Using Quantum ESPRESSO with PBE, we search for the pressure that brings the lattice parameter c of LaYO3 (P3m1) to 5.9041 Å within 0.0200 Å. The accessible settings are restricted to 0, 5, 10 and 20 GPa.

A first calculation at 0 GPa returns 6.0526 Å. The value obtained so far is too high. It is known that pressure usually shortens the lattice parameters, so the search moves to 10 GPa and obtains 5.7890 Å. The last two results, joined by a straight line, meet the target at roughly 5.6 GPa. At 5 GPa, the nearest setting, the calculation yields 5.9106 Å. No further adjustment is required, as this result meets the tolerance.